Selecting from crystals that contain boron by elastic constant C11

Which of 12 crystals that contain boron has an elastic constant C11 within 30.00 GPa of 452.70 GPa? Candidates are calculated one by one with LDA in SIESTA 5.4.2.

Earlier calculations give the formation energy for every candidate, as shown in the following table.

| candidate | formation energy (eV/atom) |
|---|---|
| B2PN (R3m) | -0.598 |
| BN (wurtzite) | -1.832 |
| ScBN2 (P4/mmm) | -0.536 |
| InBP2 (P-4m2) | 0.023 |
| BN (P-6m2) | -1.731 |
| BN (P6_3/mmc) | -1.713 |
| B2AsN (P-4m2) | -0.237 |
| B2PN (P-4m2) | -0.624 |
| GaBP2 (P-4m2) | -0.229 |
| B2PN (P3m1) | -0.584 |
| AlBAsN (R3m) | -0.833 |
| BSb (P-6m2) | 0.894 |

The candidates are crystals that contain boron. For such crystals that contain boron, earlier results link a higher formation energy with a lower elastic constant C11 in most cases. The choice relies on this link. ScBN2 is calculated first and gives 492.29 GPa. The value exceeds the target, so the search moves to a higher formation energy. B2AsN, at -0.237 eV/atom, gives 462.02 GPa. This is within the tolerance. The search ends after two runs with this crystal.